This section shows how the biaxial strain in the (0001) plane needed for a mean nearest-neighbour distance of 2.335 Å in Si3Ge4Sn2C (R3m) can be found by calculation. We accept a deviation of 0.003 Å and use PET-OMAD-S in UPET. In the present case, a calculation can be run at -1.5, 0, +1.5 and +3 % only.

A first calculation is made at 0 %. The result is 2.344 Å.

The value so far is too high. We know that stretching a crystal usually moves its atoms apart, so the next setting to try is -1.5 %. It gives 2.329 Å.

The results for -1.5 % and 0 % bracket the target of 2.335 Å, and there is no setting between them. Neither result lies within the tolerance. The best we can report is -1.5 %, which gives 2.329 Å, together with a linear estimate of about -0.9 % for the setting that would meet the target.